Reaching a target density in Si5Sn3 (R3m) by adjusting the biaxial strain in the (0001) plane

Which biaxial strain in the (0001) plane gives Si5Sn3 (R3m) a density of 3.921 g/cm³, within 0.010 g/cm³? Calculations with PET-OMat-S, carried out in UPET 0.3.1, settle this. Calculations are available only at -2, -1, 0, +1 and +2 %.

A first run at 0 % gives 3.978 g/cm³. The value so far is too high. It is known that stretching a crystal usually lowers its density. The next run therefore uses +2 %, which gives 3.856 g/cm³. A linear estimate from the last two results points to about +0.9 %. The closest setting that can be used is +1 %. It yields 3.917 g/cm³. This meets the target of 3.921 g/cm³ within the tolerance. Three runs were needed in total.